Finding the biaxial strain in the (0001) plane that gives AlBPN (P3m1) a chosen c-axis lattice thermal conductivity at 300 K

The target is a c-axis lattice thermal conductivity at 300 K of 103.65 W/(m K) for AlBPN (P3m1), within 1.00 W/(m K), and the variable to adjust is the biaxial strain in the (0001) plane. Each run was a calculation with PET-MAD-S 1.6 in UPET 0.3.1. It should be said that runs could only be carried out at 0, +0.8, +1.6 and +2.4 %, and no intermediate settings were considered.

Starting at +1.6 % gives a value of 113.25 W/(m K). This is too high. One result is not enough to tell which way to move, so a second run was done at +2.4 %, and it gives 103.87 W/(m K). Since this is within the tolerance, the search stopped at this point, having taken two runs.